At which isotropic strain does the pressure of Zr (hcp) reach −3.4 GPa, to within 0.4 GPa? Calculations with r2SCAN in the unnamed code are used to find out. Calculations can be run only at the following settings: -0.77, +0.89, +1.25, +4.03 and +5.33 %.

The search starts at +5.33 %. The result there is −11.5 GPa. As things stand the result is too low. We know that compressing the lattice raises the pressure, and this points towards +1.25 %. That setting gives −3.3 GPa. The value lies inside the tolerance, so the search finishes with two runs.